### Density of La2YScBe4O10 (P1) as a function of strain along [001] under uniaxial stress

Question: at which strain along [001] under uniaxial stress does the density of La2YScBe4O10 (P1) reach 5.298 g/cm³, within 0.005 g/cm³? Answered by calculations with PBEsol in VASP. Only the settings -3, -2, -1 and 0 % are available for calculation.

Starting at 0 %: 5.264 g/cm³. The value is too low. Given that stretching a crystal usually lowers its density, the appropriate next setting is −1 %. The run with −1 % gives 5.301 g/cm³. The target is 5.298 g/cm³, and this result is within the tolerance. Total: two runs. Interpolating between the runs gives about −0.92 % for exactly 5.298 g/cm³.